**Finding the strain along [100] under uniaxial stress that gives Cu3AsSe4 (I-42m) a chosen mean nearest-neighbour distance**

Our goal: tune the strain along [100] under uniaxial stress until the mean nearest-neighbour distance of Cu3AsSe4 (I-42m) comes to 2.3907 Å, to within 0.0004 Å. Each run is an r2SCAN calculation done in VASP 6.6.1. The list of possible settings is short: -1.5, 0, +1.5 and +3 %. Nothing outside that list can be run.

First we try 0 %. The result is 2.3929 Å. The result is too high. It helps to recall that stretching a crystal usually moves its atoms apart. Following that, we try −1.5 %, which gives 2.3906 Å. That is within the tolerance of the target, so the search ends here. For the record, an interpolation between runs puts exactly 2.3907 Å at roughly −1.43 %.